Which of 14 lead-doped crystals has a change in volume per atom of 1.159 %, within 0.100 %? The change in volume per atom is calculated with PET-OMat-S+D3(BJ) in UPET 0.3.1, one candidate at a time. For each candidate, previous calculations provide the distance to the site's neighbours, as shown below.

| candidate | crystal structure | defect | mean distance to neighbours (Å) |
|---|---|---|---|
| Sb2SeSI2 | Pmn2_1 | Pb-doped, cell of 24 atoms | 3.045 |
| AlGa5N6 | Cm | Pb-doped, cell of 36 atoms | 2.160 |
| Bi2BrClO2 | P4mm | Pb-doped, cell of 24 atoms | 2.518 |
| Al2GaN3 | Cm | Pb-doped, cell of 36 atoms | 2.158 |
| AlGa4As5 | I-4 | Pb-doped, cell of 40 atoms | 2.707 |
| Al3InO6 | R3 | Pb-doped, cell of 40 atoms | 2.337 |
| Ga3InTe4 | P3m1 | Pb-doped, cell of 32 atoms | 2.944 |
| Sr2ZrSnO6 | I4/m | Pb-doped, cell of 30 atoms | 2.763 |
| Al2GaInO6 | Cm | Pb-doped, cell of 40 atoms | 2.119 |
| BiSe | P-3m1 | Pb-doped, cell of 36 atoms | 3.037 |
| Al4SeS3 | P3m1 | Pb-doped, cell of 32 atoms | 2.923 |
| BiSb3Te5Se | R3m | Pb-doped, cell of 40 atoms | 3.172 |
| InN | zinc blende | Pb-doped, cell of 32 atoms | 2.223 |
| Sc2InN3 | Immm | Pb-doped, cell of 30 atoms | 2.370 |

For lead-doped crystals, previous results indicate that the change in volume per atom is mostly smaller where the distance to the site's neighbours is larger. Candidates are chosen accordingly.

The search begins with Pb-doped Al4SeS3. Its change in volume per atom is calculated as 0.085 %.

As the value is below the target, Pb-doped Bi2BrClO2 is tried next, having a smaller distance to the site's neighbours (2.518 Å). It yields 1.254 %.

With the target at 1.159 %, this result is close enough, and the search concludes with this crystal.